I want to find the biaxial strain in its plane at which CdI2 (single layer) has a film height of 3.38 Å, to within 0.01 Å. The runs use MS2 in GPAW. The setup allows runs at -0.8, 0, +0.8 and +1.6 %, with no settings in between or beyond these.

At 0 % the result is 3.41 Å. Too high so far. Since a single run gives no direction, a second one follows at +0.8 %, with 3.38 Å. The target is reached at +0.8 %, where the value is 3.38 Å. In total, two runs were made.